Searching point defects in crystals that contain nitrogen for a given change in volume per atom

The aim is to find, among 8 point defects in crystals that contain nitrogen, a crystal with a change in volume per atom of -0.55 % within 0.06 %. Candidates are calculated one after another with HSE06 in the unnamed code.

Earlier calculations give the distance to the site's neighbours for every candidate, as shown in the table.

```
candidate   crystal structure                                              defect  mean distance to neighbours (Å)
NbN                   WC type                                            5.56% Mo                            2.195
Hf2TiN3                P2_1/m                                              25% Zr                            2.264
ZrN                 rock salt                                             3.7% Li                            2.302
Al3AsN2                 I-4m2  11.1% Se, −0.75% biaxial strain in the (001) plane                            2.397
Zr3SiGe2N8               Imm2                          Nb-doped, cell of 28 atoms                            2.134
ZrHfN2                  P-6m2                          Ta-doped, cell of 36 atoms                            2.224
MoN                    P6_3mc                          Cr-doped, cell of 32 atoms                            2.107
TiN                 rock salt                          Lu-doped, cell of 32 atoms                            2.206
```

For point defects in crystals that contain nitrogen, earlier results suggest that the distance to the site's neighbours and the change in volume per atom tend to rise together. Candidates with a larger distance to the site's neighbours are therefore expected to have a larger change in volume per atom. Calculating Cr-doped MoN first gives a change in volume per atom of -0.99 %. To bring the value up, the search moves to a larger distance to the site's neighbours. With 2.134 Å, Nb-doped Zr3SiGe2N8 is chosen, and it gives -0.85 %. A linear estimate based on the last two results points to a distance to the site's neighbours of about 2.192 Å, and NbN with 5.56% Mo, the nearest remaining candidate at 2.195 Å, yields -0.52 %. That matches the target of -0.55 %, so this is the crystal that was sought.